Matching a target maximum zone-centre phonon frequency without LO shift within crystals of three elements

The aim is to identify, among 14 crystals of three elements, a crystal with a maximum zone-centre phonon frequency without LO shift of 547.3 cm⁻¹ within 20.0 cm⁻¹, calculating the maximum zone-centre phonon frequency without LO shift of one candidate after another with optB88-vdW in CP2K. Values of the volume per atom from earlier calculations are available for all candidates and are shown below.

```json
[
  {"candidate": "ZnPbSe2", "structure": "P3m1", "volume per atom (Å³)": 31.227},
  {"candidate": "W2Te3Se", "structure": "P3m1", "volume per atom (Å³)": 25.638},
  {"candidate": "HfTeSe", "structure": "C2/m", "volume per atom (Å³)": 28.711},
  {"candidate": "InBSb2", "structure": "R3m", "volume per atom (Å³)": 27.544},
  {"candidate": "ReTeS", "structure": "R3m", "volume per atom (Å³)": 21.600},
  {"candidate": "ScInN2", "structure": "P3m1", "volume per atom (Å³)": 15.297},
  {"candidate": "LuNi2Si2", "structure": "I4/mmm", "volume per atom (Å³)": 14.562},
  {"candidate": "CaCN2", "structure": "R-3m", "volume per atom (Å³)": 14.601},
  {"candidate": "ZnGeS2", "structure": "P4mm", "volume per atom (Å³)": 21.803},
  {"candidate": "ZrSeS", "structure": "P-3m1", "volume per atom (Å³)": 24.233},
  {"candidate": "La2I3Cl3", "structure": "Amm2", "volume per atom (Å³)": 32.592},
  {"candidate": "RbNbO3", "structure": "Amm2", "volume per atom (Å³)": 13.948},
  {"candidate": "W3Te5S", "structure": "Cm", "volume per atom (Å³)": 26.027},
  {"candidate": "YPtSb", "structure": "half-Heusler", "volume per atom (Å³)": 24.465}
]
```

Within crystals of three elements, previous results suggest that a larger volume per atom usually comes with a lower maximum zone-centre phonon frequency without LO shift, so the volume per atom serves as a guide.

The search opens with La2I3Cl3, for which the result is 212.6 cm⁻¹.

To bring the result up, a crystal with a smaller volume per atom is needed, and InBSb2, with a volume per atom of 27.544 Å³, gives 487.0 cm⁻¹.

A straight line through the last two results puts the target at a volume per atom of about 26.435 Å³. Of the candidates left, W3Te5S comes nearest, at 26.027 Å³, and gives 346.8 cm⁻¹.

For W3Te5S the result departed from the target against expectation, showing that the volume per atom is only part of the picture. The search carries on from here. As the result is too low, the search moves to a smaller volume per atom and takes YPtSb (24.465 Å³), which comes out at 174.7 cm⁻¹.

The rule of thumb fails for YPtSb, whose result lies further from the target than before. Evidently the volume per atom is not the only factor, and the search proceeds. As the result is too low, the search moves to a smaller volume per atom and takes ReTeS (21.600 Å³), which comes out at 359.8 cm⁻¹.

As the result is too low, the search moves to a smaller volume per atom and takes ScInN2 (15.297 Å³), which comes out at 556.1 cm⁻¹.

The value is close enough to the target of 547.3 cm⁻¹, so the search ends with this crystal.